Picking a crystal from the crystals that contain arsenic by its density

Question for this entry: which of the 12 crystals that contain arsenic reaches a density of 3.745 g/cm³ (within 0.100 g/cm³)? Each candidate gets its own PBE calculation in VASP.

For each candidate I already have the mean atomic mass:

```
candidate                  mean atomic mass (u)
MoAs2 (fluorite)                           81.9
Si6As (P6/mmm)                             34.8
YCuAs (P4/nmm)                             75.8
InAsS3 (cubic perovskite)                  57.2
Ga3BAs4 (P-43m)                            65.0
PrCuAs2 (I4mm)                             88.6
Si3As2 (P6/mmm)                            46.8
Al5GaAs6 (Pmm2)                            54.5
BaAg2As2 (I4/mmm)                         100.6
CsAs2 (F-43m)                              94.3
GaAs (CsCl type)                           72.3
Al5BAs6 (P31m)                             49.6
```

For crystals that contain arsenic, earlier results suggest that when the mean atomic mass is higher, the density is mostly higher as well. That guides my next pick.

For PrCuAs2, the first candidate, the result is 6.710 g/cm³. That is too high, so next is a crystal with a lower mean atomic mass: Si3As2, at 46.8 u. It gives 3.249 g/cm³. Linear estimate: mean atomic mass about 52.8 u. Nearest remaining: Al5GaAs6, 54.5 u. Result: 3.847 g/cm³. A straight line through the last two results puts the target at a mean atomic mass of about 53.2 u. Among those left, Al5BAs6 comes nearest (49.6 u), and it gives 3.792 g/cm³. Good enough: this crystal meets the target, and it took four runs.